Crystals that contain sulfur screened by elastic constant C12

The search covers 12 crystals that contain sulfur. Goal: an elastic constant C12 of 27.0 GPa, within 1.0 GPa. Each candidate is run separately with PBE+D3(BJ) in VASP.

Known from earlier calculations, the volume per atom values of the candidates are as follows.

| candidate | volume per atom (Å³) |
|---|---|
| Hf2SeS3 (P3m1) | 22.2 |
| SnS2 (Fd-3m) | 23.1 |
| Mo2Se3S (P-3m1) | 19.1 |
| WSeS (R3m) | 18.5 |
| TaWSe3S (P3m1) | 19.9 |
| TiMoS4 (P-6m2) | 17.7 |
| TaS2 (R3m) | 18.5 |
| In2S3 (R-3m) | 22.1 |
| SiS2 (I-42d) | 21.2 |
| WMo3S8 (P-6m2) | 17.3 |
| Ga3InSe2S2 (P3m1) | 24.2 |
| Bi2S3 (R-3m) | 25.5 |

In earlier results on crystals that contain sulfur, volumes per atom and elastic constants C12 mostly move in opposite directions: a larger volume per atom, a lower elastic constant C12. That guides the choice.

In2S3 comes first, with an elastic constant C12 of 43.3 GPa.

To bring the value down, the next candidate has a larger volume per atom: Bi2S3 (25.5 Å³). It returns 27.1 GPa.

Bi2S3 meets the target with 27.1 GPa, after two runs.